This brief searches 12 crystals of space group I-4m2 for an elastic constant C13 of 109.9 GPa within 3.0 GPa. Candidates are calculated one by one with PET-OMat-S in UPET. Earlier calculations supply the volume per atom for the candidates, tabulated here.

<table>
<tr><th>candidate</th><th>volume per atom (Å³)</th></tr>
<tr><td>AlB2Sb2P</td><td>19.10</td></tr>
<tr><td>LaCoPtSi2</td><td>17.32</td></tr>
<tr><td>TiSi2C3</td><td>11.44</td></tr>
<tr><td>CdCo2O3</td><td>13.69</td></tr>
<tr><td>GaIn2As3</td><td>27.66</td></tr>
<tr><td>In2BAsP2</td><td>21.54</td></tr>
<tr><td>Li2FeCuO4</td><td>8.94</td></tr>
<tr><td>Cd3SeS2</td><td>27.36</td></tr>
<tr><td>Si2SnC3</td><td>12.24</td></tr>
<tr><td>Ga3B2N5</td><td>9.17</td></tr>
<tr><td>Si4GeC5</td><td>10.80</td></tr>
<tr><td>Mg2HgTe2Se</td><td>32.53</td></tr>
</table>

For crystals of space group I-4m2, earlier data link a larger volume per atom to a lower elastic constant C13 in most cases, and this steers the selection.

1. Candidate one is In2BAsP2: 58.0 GPa.
2. The result falls short, so a smaller volume per atom is tried: Si4GeC5, at 10.80 Å³, gives 116.1 GPa.
3. Drawing a straight line through the last two points gives a volume per atom of roughly 11.95 Å³. Nearest among the rest is Si2SnC3 (12.24 Å³), yielding 109.7 GPa.

The result is close enough to the target, and the search among crystals stops here.